## Finding the pressure for a set mean nearest-neighbour distance in Ba2HfTiO6 (P4/mmm)

Runs with PBE in VASP 6.6.1 determine the pressure at which Ba2HfTiO6 (P4/mmm) has a mean nearest-neighbour distance of 2.1532 Å, within 0.0020 Å. Only the settings 0, 3, 6, 9 and 12 GPa are available for this search.

The search begins at 9 GPa, which yields 2.1650 Å. The value so far is too high. Since pressure usually brings the atoms closer together, the search moves to 12 GPa, which gives 2.1542 Å. The search stops at 12 GPa, which gives 2.1542 Å and so meets the target. It needed two runs.